The uniaxial stress of CdSn3S4 (R-3m) depends on the strain along [0001] under uniaxial stress. We look for the strain along [0001] under uniaxial stress at which it equals −0.73 GPa, within 0.20 GPa. All runs use PBE in VASP 6.6.1. The allowed settings are -3, -1.5, +1.5 and +3 %, and no others.

We begin at +3 %. The result is 1.74 GPa. The value so far is too high. We know that more stretching needs more tensile stress. This tells us which side to search. The next setting is +1.5 %, and it gives 0.85 GPa. A linear estimate from the last two runs gives about −1.2 %. The nearest setting we can use is −1.5 %. There the value is −0.82 GPa. The tolerance is met. The search took three runs.